Finding the pressure that gives AlGa2BN4 (P3m1) the wanted band gap

At what pressure does the band gap of AlGa2BN4 (P3m1) come to 3.00 eV, within 0.01 eV? This is settled by calculations with VASP using PBEsol. It should be kept in mind that the available settings are limited to 0, 2, 4, 6 and 8 GPa.

The search begins at 2 GPa, where the result is 3.06 eV. The result exceeds the target, but one run alone does not reveal which way to move, so a further calculation at 4 GPa follows and gives 3.12 eV. On a linear estimate the target lies at about 0.0 GPa, and at 0 GPa, the nearest setting available, one obtains 3.00 eV. The result is therefore close enough to the target, and the search concluded after three runs.

The following table gathers all of the runs just described, kept in their original sequence.

<table>
<tr><th>pressure (GPa)</th><th>band gap (eV)</th></tr>
<tr><td>2</td><td>3.06</td></tr>
<tr><td>4</td><td>3.12</td></tr>
<tr><td>0</td><td>3.00</td></tr>
</table>